**Finding the strain along [100] under uniaxial stress at which Cd2SeS (Pm) reaches a target volume per atom**

At which strain along [100] under uniaxial stress does the volume per atom of Cd2SeS (Pm) reach 26.443 Å³, within 0.006 Å³? Calculations with PBEsol in VASP should answer this. Calculations can be done at -1.5, -1, -0.5 and 0 % and at no other setting.

Run one is at 0 % and yields 26.479 Å³. So far the result is too high. We know that stretching a crystal usually gives it more volume. That points to -0.5 %, which gives 26.442 Å³. Close enough to the target of 26.443 Å³. The search ends after two runs.